Transverse speed of sound screening across crystals of space group R3m

The aim is to find, among 13 crystals of space group R3m, one with a transverse speed of sound of 2.017 km/s (tolerance 0.070 km/s). Each candidate is calculated in turn with PET-OMAD-S in UPET.

The table lists the candidates and their mean atomic mass, which is known in advance.

```
candidate	mean atomic mass (u)
Nb3CN	60.95
In4AsP3	78.39
Ga3Sb2P5	60.76
AlIn4N5	55.63
MgAl3InCdS8	42.07
In4SbP3	84.25
Al4InP5	37.76
HfTaC	123.82
InCdAsS	83.55
Zr2Hf2Ti3N7	55.79
Zn4Te3Se	90.41
GaIn3Sb4	112.65
TaVMoC2	70.37
```

Earlier results for crystals of space group R3m show that those with a higher mean atomic mass mostly have a lower transverse speed of sound. That guides the choice here.

1. The first run, for Ga3Sb2P5, gives 2.759 km/s.
2. Too high. Moving to a higher mean atomic mass, I ran In4SbP3 (mean atomic mass 84.25 u) and got 2.099 km/s.
3. A straight line through the last two results puts the target at a mean atomic mass of about 87.17 u. The closest remaining candidate is Zn4Te3Se (90.41 u), which gives 2.062 km/s.

This crystal meets the target within the tolerance. Total: three runs.